For 13 crystals of space group R3, a longitudinal speed of sound of 5.7 km/s is sought, within 0.1 km/s. One candidate at a time is calculated, using PBEsol in VASP 6.6.1. The mean atomic mass is already known for each candidate. It is listed below.

```
candidate,mean atomic mass (u)
Au6AsPS6,106
PdPt3Te5Se3,131
ScAlGa2S6,40
Co3PtSi4,61
Co3IrSi4,60
Sr3Ga3SiGe2H3,54
Sc2AlGaS6,38
Mg2TiGeO6,27
NaSn2BiO6,57
Y2AlGaO6,37
ScAl2InS6,41
Ag3SCl,78
Sc2AlGaSe6,66
```

The choice is guided by earlier results for crystals of space group R3. In these, a higher mean atomic mass mostly went with a lower longitudinal speed of sound. The first candidate is Au6AsPS6. Its longitudinal speed of sound comes out as 2.4 km/s. The result is too low. A lower mean atomic mass is therefore sought. ScAl2InS6 is chosen (41 u), and it gives 6.4 km/s. A straight line through the last two results puts the target at a mean atomic mass of about 52 u. Of the crystals left, Sr3Ga3SiGe2H3 comes nearest, with 54 u. It gives 4.8 km/s. The search ends without a match. From the results so far and the search rule, the wanted crystal should have a mean atomic mass between 41 u and 54 u. No untried candidate falls in this range. The closest result was obtained for ScAl2InS6, at 6.4 km/s.